At which biaxial strain in the (0001) plane does the minimum direct gap of BeO (wurtzite) reach 8.52 eV, within 0.02 eV? We answer this with calculations using r2SCAN in GPAW. Runs are available at -1, -0.5, 0, +0.5 and +1 % and at no other settings.

We start at 0 % and get 8.34 eV. That is too low. With one run we cannot yet tell which way to go, so we try -1 % next and get 8.51 eV. That is within the tolerance, and no further runs are needed.